Searching crystals of four elements for a target elastic constant C12

Using PET-OMAD-S in UPET 0.3.1, the elastic constant C12 was computed candidate by candidate to find, among 11 crystals of four elements, one at 26.2 GPa within 5.0 GPa. Prior calculations supplied the mean nearest-neighbour distance for the candidates, which is tabulated as follows.

```
candidate    structure  mean nearest-neighbour distance (Å)
Zr3VC2N2           R3m                               2.2131
NaGaSnS4           I-4                               2.3706
BeCdSi2As4         I-4                               2.3434
Zr2Ta2SiC3         R3m                               2.2869
InTlCu2Se4         I-4                               2.4550
Ta4NbVN6           P-6                               2.0625
KLaAsCl            R3m                               3.0395
AlHgBiTe4          I-4                               2.7316
LuBi2BrO4       P4/mmm                               2.3864
ZrTiNbN3          P3m1                               2.1715
Ga2In4Sb3P3       P3m1                               2.5589
```

Earlier results for crystals of four elements showed that those with a larger mean nearest-neighbour distance mostly had a lower elastic constant C12. This trend guided the choice of candidates.

First, 149.3 GPa was obtained for ZrTiNbN3. The value lay above the target, and the search moved to a larger mean nearest-neighbour distance. The candidate AlHgBiTe4, with a mean nearest-neighbour distance of 2.7316 Å, gave 30.8 GPa. This value fell within the tolerance, so the crystal was accepted and the search was concluded.